## Which crystal to pick among crystals that contain aluminium for a target formation energy

Among 11 crystals that contain aluminium, the task is to find one with a formation energy of −0.301 eV/atom, within 0.030 eV/atom. Candidates were run with PBEsol in VASP, one by one.

Below, each candidate is listed with its volume per atom as found in earlier calculations.

<table>
<tr><th>candidate</th><th>structure</th><th>volume per atom (Å³)</th></tr>
<tr><td>Al2Ga4AsP5</td><td>P1</td><td>20.602</td></tr>
<tr><td>Al3B2As3P2</td><td>R3m</td><td>18.128</td></tr>
<tr><td>ScVAl2Sb2</td><td>F222</td><td>18.649</td></tr>
<tr><td>Al2Ga2SbAs2P</td><td>Aem2</td><td>23.540</td></tr>
<tr><td>Al4GaSbAs4</td><td>R3m</td><td>24.017</td></tr>
<tr><td>Al4Bi3Sb</td><td>I4mm</td><td>27.488</td></tr>
<tr><td>TiNbAl3IrRu4</td><td>Amm2</td><td>13.964</td></tr>
<tr><td>AlGaInP3</td><td>I4mm</td><td>18.917</td></tr>
<tr><td>Al2GaN3</td><td>Pmmn</td><td>8.662</td></tr>
<tr><td>AlGaInN3</td><td>Cmc2_1</td><td>12.297</td></tr>
<tr><td>Sc3AlO</td><td>Pm-3m</td><td>16.370</td></tr>
</table>

Among crystals that contain aluminium, a larger volume per atom has mostly gone with a higher formation energy in earlier results, and the search uses this. The first candidate is Al2Ga4AsP5, whose formation energy comes out at −0.430 eV/atom. Below the target, so the search turns to a larger volume per atom. For Al2Ga2SbAs2P, with a volume per atom of 23.540 Å³, the result is −0.305 eV/atom. That matches the target of −0.301 eV/atom, and the search ends with this crystal.